The question addressed is which biaxial strain in the (001) plane brings the volume per atom of Cu3Ag3SnSb (Pmm2) to 16.62 Å³, within 0.02 Å³. Answers are obtained from PBEsol calculations carried out in VASP 6.6.1. Calculations are available only at the following settings: -1, 0, +1 and +2 %.

The initial setting is +1 %. This gives 16.50 Å³.

So far the value is too low. It is known that stretching a crystal usually gives it more volume. The search therefore moves to +2 %, and the result is 16.61 Å³.

This agrees with the target of 16.62 Å³ within the tolerance, and the search ends after two runs.